### Screening crystals of space group Imm2 that contain oxygen for a set effective electron mass

Using r2SCAN in the unnamed code, we calculate the effective electron mass of 15 crystals of space group Imm2 that contain oxygen, one at a time, until we find one at 0.28 mₑ within 0.02 mₑ. From earlier calculations, we already know the minimum direct gap of each candidate. The table below lists these values.

| candidate | minimum direct gap (eV) |
|---|---|
| SrHfAl2O6 | 4.614 |
| Mg2Zn2CdO5 | 1.328 |
| LuYGa2O6 | 4.634 |
| LuYAl2O6 | 5.134 |
| HfSiGeSnO8 | 2.763 |
| LuYIn2O6 | 2.800 |
| Ba3In2S3O3 | 1.363 |
| SiGeSnCO8 | 2.835 |
| KYPdO3 | 1.199 |
| CsRbO2 | 2.234 |
| BaSrHf2O6 | 4.535 |
| ZnSiO3 | 3.257 |
| K4HfCO6 | 3.965 |
| BaSrZr2O6 | 4.119 |
| SrHfGa2O6 | 3.838 |

Among crystals of space group Imm2 that contain oxygen, a larger minimum direct gap usually goes with a larger effective electron mass, according to earlier results. This helps us decide which candidate to try next. First up is LuYGa2O6. Its effective electron mass is 0.43 mₑ. The result is above the target. We therefore move to a smaller minimum direct gap and try SrHfGa2O6 (3.838 eV), which gives 0.50 mₑ. Here the rule of thumb did not hold, since SrHfGa2O6 moved the result away from the target. The minimum direct gap is only part of the picture, and the search continues. We are too high, which points to a crystal with a smaller minimum direct gap. With 2.763 eV, HfSiGeSnO8 fits, and it gives 0.33 mₑ. A straight line through the last two results puts the target at a minimum direct gap of about 2.447 eV. Of the candidates left, CsRbO2 comes nearest (2.234 eV), and it gives 0.62 mₑ. CsRbO2 did not behave as the rule of thumb suggested: its result moved away from the target. So the minimum direct gap is not the whole story, and we keep searching. We are too high, which points to a crystal with a smaller minimum direct gap. With 1.328 eV, Mg2Zn2CdO5 fits, and it gives 0.28 mₑ. So this crystal is the one we were searching for, and we can stop here.